Our task concerns AlInSbAs (Pmm2). We look for the strain along [001] under uniaxial stress at which its mean nearest-neighbour distance is 2.5871 Å, within 0.0005 Å. The calculations use PBEsol and run in VASP. Only the following settings can be chosen for a run: 0, +1.2, +2.4 and +3.6 %.

Let us start with 0 %. The result is 2.5840 Å. The current value is too low. Here the physics helps, since stretching a crystal usually moves its atoms apart. The next setting is therefore +2.4 %. It gives 2.5903 Å. Let us use a straight line through the last two results. It suggests about +1.2 %. The closest setting we can run is +1.2 %. The result there is 2.5870 Å. This result is within the tolerance. No more runs are needed.